The task is to find the strain along [001] under uniaxial stress that puts the transverse strain of Fe3Ni (Cu3Au type) at -0.21 %, with a tolerance of 0.04 %. We calculate with EAM, using LAMMPS. The available settings are -1, -0.5, +0.5 and +1 %. There are no runs at any other setting.

We start at -1 %. That gives 0.46 %.

The value so far is too high. Since a crystal that is stretched in one direction usually shrinks across it, the next setting to try is +0.5 %, on the side that this points to. It gives -0.21 %.

That is within the tolerance, so the search stops here.